Which of the crystals of space group P4/mmm that contain nitrogen has the wanted density

Among 14 crystals of space group P4/mmm that contain nitrogen, one with a density of 8.168 g/cm³ is sought, within 0.200 g/cm³. The density comes from MACE-MPA-0 runs in MACE 0.3.16, one candidate after the other. The table lists the known mean atomic mass for each candidate.

| candidate | mean atomic mass (u) |
|---|---|
| LiAu2N | 103.7 |
| LuMgNO | 57.3 |
| AlBiN2 | 66.0 |
| ZrRuN2 | 55.1 |
| TaMoN2 | 76.2 |
| GaAlN2 | 31.2 |
| YScN2 | 40.5 |
| RuMoN2 | 56.3 |
| ScTiN2 | 30.2 |
| AlTlNi6N2 | 61.2 |
| Mn4Co4CN | 48.2 |
| NbCrN2 | 43.2 |
| Ca6TeCN2 | 40.8 |
| ZrCrCN | 42.3 |

Among crystals of space group P4/mmm that contain nitrogen, a higher mean atomic mass has mostly gone with a higher density in earlier results. The choice follows this trend.

Starting with ZrCrCN gives 6.588 g/cm³. Since the value is too low, RuMoN2 is tried next for its higher mean atomic mass of 56.3 u. It gives 9.315 g/cm³. A straight line through the last two results puts the target at a mean atomic mass of about 50.4 u. Mn4Co4CN comes nearest among those left, at 48.2 u, and gives 7.609 g/cm³. By a straight line through the two latest results, the target lies near a mean atomic mass of 50.9 u. ZrRuN2, at 55.1 u, is nearest and gives 8.238 g/cm³. A match. Search finished after four runs.